At which biaxial strain in the (111) plane does the mean nearest-neighbour distance of ZnCuRh4O8 (F-43m) reach 2.0105 Å, within 0.0010 Å? Calculations with PBE in Quantum ESPRESSO answer this. Calculations are available only at the following settings: -3.6, -2.4, -1.2 and 0 %.

The search begins at 0 %, where the result is 2.0396 Å. The value so far is too high. Since stretching a crystal usually moves its atoms apart, the next setting should lie on the side this indicates, so we try -1.2 %. It gives 2.0290 Å. From a straight line through the two most recent results, the target lies at about -3.3 %. So the next run is at -3.6 %, the nearest available setting. It gives 2.0106 Å. With this, the target of 2.0105 Å is met within the tolerance, and the search is complete.